This search targets a band gap of 7.00 eV (within 0.01 eV) for MgCl2 (R-3m) by varying the pressure. All runs use HSE06@PBE in GPAW. Before these calculations, I relaxed the crystal structures with a different method, PBE+D3(BJ). Only the settings 0, 1, 2 and 4 GPa could be computed, so the answer has to be chosen from among them.

I begin at 2 GPa, where I find 7.03 eV. The value so far exceeds the target. To find the right direction, I make a second run at 4 GPa and find 7.14 eV. The last two runs, joined by a straight line, put the target at roughly 1.5 GPa. At 1 GPa, the nearest available setting, I find 6.98 eV. I end this search without a suitable setting. The target of 7.00 eV falls between the results of the neighbouring settings 1 GPa and 2 GPa, and both lie outside the tolerance. The better of them is 1 GPa, giving 6.98 eV. A straight-line estimate between them puts the target near 1.4 GPa.